We go through 14 crystals of two elements one at a time, computing the elastic constant C13 with PBEsol in SIESTA, until one lands within 5.0 GPa of 154.0 GPa. Earlier calculations supply the mean nearest-neighbour distance of the candidates. They appear in the following table.

| candidate | mean nearest-neighbour distance (Å) |
|---|---|
| TaS (I4_1md) | 2.48 |
| WB2 (P6/mmm) | 1.97 |
| BaPb2 (CdI2 type) | 3.23 |
| CdO (P4_2/mnm) | 2.17 |
| WSi2 (I4/mmm) | 2.60 |
| ZnAu3 (R-3m) | 2.74 |
| Li3Bi (P6_3/mmc) | 2.76 |
| ZrO2 (P4_2/mnm) | 2.10 |
| Mg3Sb2 (P-3m1) | 2.89 |
| Y2Se3 (P-3m1) | 2.83 |
| SrSi2 (R-3m) | 2.70 |
| Ge3C (P-4m2) | 2.18 |
| TlPb (R-3m) | 3.47 |
| TiAl (P4/mmm) | 2.80 |

Among crystals of two elements, a larger mean nearest-neighbour distance mostly goes with a lower elastic constant C13, according to earlier results. The search uses this to pick candidates.

CdO goes first, with an elastic constant C13 of 99.9 GPa. The result lies below the target. Next is WB2, whose mean nearest-neighbour distance is smaller (1.97 Å), and it yields 279.8 GPa. We fit a straight line to the last two results and find a mean nearest-neighbour distance of about 2.11 Å. Among the rest, ZrO2 (2.10 Å) is nearest. It gives 149.6 GPa. That matches 154.0 GPa, and the search ends with this crystal after three runs.